The aim is to find the biaxial strain in the (10-10) plane at which the band gap of GaInCu2O4 (P-3m1) reaches 1.230 eV, to within 0.010 eV. This is answered with HSE03 calculations in VASP. Each structure had already been relaxed with PBE, and these calculations were performed on the resulting geometries. Runs may be carried out at 0, +0.8, +1.6 and +2.4 %, and at no other settings.

Starting at 0 % yields 1.441 eV. The first run was made at one end of the range of settings, and its value came out too high. Only settings on one side of it therefore remain, so +0.8 % was run next, giving 1.377 eV. A straight line through the last two runs reaches the target at about +2.64 %. The nearest available setting is +2.4 %, which gives 1.232 eV. That lies within tolerance of the target of 1.230 eV, and the search stops after three runs.